This section searches 10 crystals that contain tantalum for a formation energy of -2.7344 eV/atom ± 0.1000 eV/atom. Calculations use PBEsol in VASP, one candidate at a time.

The candidates and their known mean atomic mass:

| candidate | structure | mean atomic mass (u) |
|---|---|---|
| TaV2W | Heusler | 117 |
| Zr2TaAu | Ama2 | 140 |
| Ta3Nb2Ru5 | P4/mmm | 123 |
| NaTa2BiO6 | Fm-3m | 69 |
| TaVW2 | P4/mmm | 150 |
| LuZrTaV | Pmm2 | 125 |
| ScTa2VO8 | Imm2 | 49 |
| ErTaS2O2 | R-3m | 74 |
| YTaW2Mo2 | Imm2 | 138 |
| Ti3Ta3C4 | P3m1 | 73 |

Among crystals that contain tantalum, a higher mean atomic mass has mostly gone with a higher formation energy in earlier results, and the search uses this. Candidate 1: ErTaS2O2, result -2.0306 eV/atom. The value is too high. ScTa2VO8, whose mean atomic mass is lower at 49 u, is calculated next and gives -2.9535 eV/atom. The result falls short of the target. The next choice, NaTa2BiO6, has a higher mean atomic mass of 69 u and gives -2.2696 eV/atom. No untried candidate has a mean atomic mass in the interval from 49 u to 69 u, which is where the results so far and the search rule place the wanted crystal. The search therefore ended without finding it. The closest result was -2.9535 eV/atom, obtained for ScTa2VO8.